Among 12 crystals that contain silicon, one with a Young's modulus of 322.71 GPa to within 10.00 GPa is sought. Candidates are calculated one after another, using PET-MAD-S 1.6 in UPET 0.3.1.

The volume per atom of each candidate is known from earlier calculations and is listed below.

| candidate | volume per atom (Å³) |
|---|---|
| Si7Pb9 (Cm) | 31.41 |
| Nb3WSi2 (C2) | 15.76 |
| WSiC2 (Pm) | 11.55 |
| Ta2NbSi6 (C222) | 14.32 |
| Si5Ge5Sn2C2 (R3m) | 19.82 |
| SiSn (P-3m1) | 26.97 |
| K2SiPbTe4 (C2/m) | 33.59 |
| Be2SiSnSbAs3 (P1) | 21.89 |
| CuAu3Si4 (P2/m) | 16.80 |
| ZrTiSiGe (P2_1/m) | 16.84 |
| W10Si5Ge (Fmm2) | 14.38 |
| Ta2Mo2Si7Ge (P4mm) | 13.95 |

Earlier results show that for crystals that contain silicon the Young's modulus is mostly lower when the volume per atom is larger. The choice of candidates follows this trend.

1. The search begins with CuAu3Si4, which gives 79.15 GPa.
2. As the result lies below the target, Ta2Mo2Si7Ge is chosen next for its smaller volume per atom of 13.95 Å³. It yields 360.36 GPa.
3. A linear estimate from the last two results puts the target near a volume per atom of 14.33 Å³. The nearest remaining candidate is Ta2NbSi6 (14.32 Å³), which yields 326.28 GPa.

This meets the target within the tolerance, and the crystal sought is thus identified.